This section determines the pressure for which InAlN2 (P3m1) has a lattice parameter a of 3.2992 Å, with a tolerance of 0.0020 Å. The calculations were done with VASP at the r2SCAN level. Calculations are available only at the following settings: 0, 1.5, 3, 4.5 and 6 GPa.

The search starts at 6 GPa, with a result of 3.2689 Å. Given that the present value is too low and that pressure usually shortens the lattice parameters, the appropriate next setting is 3 GPa. It gives 3.2883 Å. A linear estimate from the last two points puts the target near 1.3 GPa. The run at 1.5 GPa, the closest available setting, gives 3.2985 Å. At 1.5 GPa, the value of 3.2985 Å meets the target. No further runs are needed.

For reference, the runs are tabulated below in the order in which they were carried out.

| pressure (GPa) | a (Å) |
|---|---|
| 6 | 3.2689 |
| 3 | 3.2883 |
| 1.5 | 3.2985 |